The aim is to determine the biaxial strain in the (0001) plane at which the density of NbWS4 (P-3m1) reaches 6.23 g/cm³ to within 0.01 g/cm³. The question is addressed through calculations with PBE+D3(BJ) in VASP. Runs were possible at -2.25, -1.5, -0.75 and 0 % only, and the discussion below is confined to these settings.

A first run is made at −0.75 %, yielding 6.31 g/cm³.

At 0 %, the calculation gives 6.23 g/cm³. This setting was selected because the preceding value was too high and because stretching a crystal usually lowers its density. The deviation from the target is within the tolerance. The search is accordingly complete after two runs.